The question to be answered is at which biaxial strain in the (001) plane the volume per atom of SiGe (zinc blende) reaches 20.49 Å³, within 0.03 Å³. It is answered by calculations with LDA in SIESTA. Only a limited set of settings is available for the calculations, namely -2.4, -1.6, -0.8 and 0 %.

The first run, at 0 %, gives 21.12 Å³. It is known that stretching a crystal usually gives it more volume. With the current value too high, the setting is therefore moved to -1.6 %, and 20.69 Å³ is obtained. Drawing a straight line through the two most recent results places the target at about -2.34 %. The calculation is carried out at -2.4 %, the setting closest to this, giving 20.48 Å³. Since this lies within the tolerance, no further run is needed.

For reference, every run is summarized below in the order of execution.

```
strain (%)  volume per atom (Å³)
0                          21.12
-1.6                       20.69
-2.4                       20.48
```